Finding the pressure that gives Ga3Se3N (P-62m) a chosen lattice parameter c

Our task is to find the pressure for which the lattice parameter c of Ga3Se3N (P-62m) comes to 3.6008 Å, allowing a deviation of 0.0080 Å. The calculations are done with PET-OMat-S+D3(BJ) in UPET. Only a fixed set of settings is available for the runs, namely 0, 1.5, 3 and 4.5 GPa.

A first run at 0 GPa returns 3.6985 Å. The result so far is too high. Since pressure usually shortens the lattice parameters, the next setting should lie on the side that corrects this, so we ran 1.5 GPa, which gave 3.6536 Å. A linear estimate from the last two runs puts the target at roughly 3.3 GPa. The nearest setting available is 3 GPa, and the run there yields 3.6146 Å. That was a step the right way, yet too small. The next run is further on, at 4.5 GPa, and it yields 3.5758 Å. Neither 3 GPa nor 4.5 GPa gives a result within the tolerance, although the target of 3.6008 Å lies between them and they are neighbours among the available settings. We therefore take 3 GPa as the closest, with 3.6146 Å. If the result changed linearly between the two, the target would be reached at about 3.5 GPa.